This section shows how the strain along [100] under uniaxial stress needed for a uniaxial stress of 0.42 GPa in In6Se7 (P2_1/m) can be found by calculation. We accept a deviation of 0.07 GPa and use SevenNet-0 in SevenNet. It should be kept in mind that runs are possible at -2, -1, +1 and +2 % and at no other settings.

At -1 %, the calculated value is -0.37 GPa. The value so far is too low. We know that more stretching needs more tensile stress, so the next setting to try is +2 %. It gives 0.76 GPa. A straight line through the last two results reaches the target at about +1.1 %. The nearest available setting is +1 %, which gives 0.37 GPa. With this result the target is met within the tolerance. In total the search required three runs.

The following table summarizes the runs discussed so far, arranged in the sequence in which they were performed.

```
strain (%)  uniaxial stress (GPa)
-1                          -0.37
2                            0.76
1                            0.37
```